This search seeks the pressure at which the lattice parameter a of ScN (rock salt) equals 4.4604 Å within 0.0020 Å, computed with r2SCAN+rVV10 in VASP. The accessible settings are restricted to 0, 2, 4 and 6 GPa.

At 0 GPa, the result is 4.4996 Å. With the value too high, the next step follows from physics: pressure usually shortens the lattice parameters. Hence 4 GPa, giving 4.4735 Å. The last two results, joined by a straight line, meet the target near 6.0 GPa. At 6 GPa, the closest available setting, the value is 4.4611 Å. This is within tolerance, and the search ends.